**Choice of a crystal among crystals that contain gallium by minimum direct gap**

A minimum direct gap of 1.9 eV, within 0.1 eV, is the target for a search among 12 crystals that contain gallium. The calculations use vdW-DF-C09 in SIESTA, one candidate after another. The table gives the formation energy of the candidates, known from earlier calculations.

| candidate | structure | formation energy (eV/atom) |
|---|---|---|
| Ga6AsP5 | P3m1 | −0.352 |
| ScGaCu2O4 | P-3m1 | −2.006 |
| AlGaSe5 | I-4 | −0.498 |
| GaSe | R3m | −0.587 |
| YGa5N6 | Cm | −0.911 |
| GaSe | P6_3/mmc | −0.585 |
| Ga6SbAsP4 | C222 | −0.289 |
| AlGaIn2O6 | P-6m2 | −2.271 |
| GaIn2AsP2 | I-4m2 | −0.207 |
| GaBP2 | R3m | −0.165 |
| GaInCu2O4 | P-3m1 | −1.297 |
| LuGaO3 | cubic perovskite | −2.659 |

The search is guided by a trend seen in earlier results for crystals that contain gallium: where the formation energy is higher, the minimum direct gap is mostly smaller.

The calculation for LuGaO3 comes first and yields 3.7 eV. To lower the result, a crystal with a higher formation energy is taken: YGa5N6 (−0.911 eV/atom). Its result is 1.7 eV. The last two results, joined by a straight line, call for a formation energy near −1.086 eV/atom. Among those left, GaInCu2O4 (−1.297 eV/atom) is closest. It gives 0.9 eV. The rule of thumb fails for GaInCu2O4, whose result moved away from the target. The formation energy does not settle the matter alone. Since the value lies below the target, AlGaIn2O6 is chosen next for its lower formation energy of −2.271 eV/atom. It yields 1.9 eV. The result lies within the tolerance, so this crystal is the one sought. The search took four runs.